**Films with (11-20) faces: selection by electron affinity**

Among 13 films with (11-20) faces, a crystal with an electron affinity of 4.199 eV, to within 0.050 eV, was sought. Candidates were calculated one after another with LDA, using PySCF. The calculations used structures that had previously been relaxed with PBEsol. Values of the band gap for each candidate were available from earlier calculations and are listed in the following table.

```
candidate          crystal structure    film  band gap (eV)
Ge2SnS3(11-20)                  P3m1   7.7 Å          0.834
In2CS(11-20)                    P3m1   7.6 Å          0.452
AlIn4P5(11-20)                   R3m   8.2 Å          1.297
Sn2PbS3(11-20)                 P-3m1   8.2 Å          0.785
Hg5Se4S(11-20)                   R3m   8.6 Å          0.533
SnPbTeSe(11-20)                  R3m   4.4 Å          1.027
Cd2SnPb2S5(11-20)                R3m   4.0 Å          1.812
SnPbSeS(11-20)                   R3m   8.4 Å          0.846
Cd2SeS(11-20)                   P3m1   8.4 Å          1.642
Al2InAsP2(11-20)                P3m1   6.0 Å          0.468
Ge2Sn3C(11-20)                  P3m1   4.1 Å          0.355
CdS(11-20)                 NiAs type  11.5 Å          0.960
CdHgTeS(11-20)                   R3m   4.4 Å          1.600
```

Among films with (11-20) faces, a larger band gap had been found mostly to go with a smaller electron affinity in earlier results. The search made use of this trend.

The first calculation, for Ge2Sn3C(11-20), yielded 4.482 eV. As the value exceeded the target, the next candidate was Hg5Se4S(11-20), whose band gap was larger at 0.533 eV. The result was 4.969 eV. The outcome for Hg5Se4S(11-20) did not follow the rule of thumb, showing that the band gap was only a partial guide, and the search continued. Being too high, the result led to the choice of AlIn4P5(11-20), a crystal with a larger band gap of 1.297 eV, which yielded 4.225 eV. This result identified the crystal that had been sought, after three runs.